## A crystal with a target mean nearest-neighbour distance from a set of crystals that contain selenium

The aim is to find which of 11 crystals that contain selenium has a mean nearest-neighbour distance of 2.506 Å, within 0.020 Å. The mean nearest-neighbour distance is calculated with optB88-vdW in VASP, one candidate at a time. For all candidates, the mean atomic mass is known beforehand:

```
candidate             mean atomic mass (u)
AlCuSe2 (R3m)                        62.12
InSe (P-6m2)                         96.90
AlCuSeS (I2_12_12_1)                 50.39
Hg2SeS (Cm)                         128.05
Ga4TeSeS2 (P3m1)                     68.70
NiSe (NiAs type)                     68.83
GeBiSbSe4 (I-4m2)                   102.75
Cd2SeS (R-3m)                        83.96
RuSe2 (Pa-3)                         86.34
Sn2SeS (R-3m)                        87.11
ScCuSeO (Pmm2)                       50.87
```

Earlier results for crystals that contain selenium show that those with a higher mean atomic mass mostly have a larger mean nearest-neighbour distance, which guides the choice. First, ScCuSeO is calculated: 2.153 Å. This is too low, so a crystal with a higher mean atomic mass is next: RuSe2, at 86.34 u. It gives 2.504 Å. This is within tolerance of the target, 2.506 Å, so this crystal is the one sought. The search took two runs.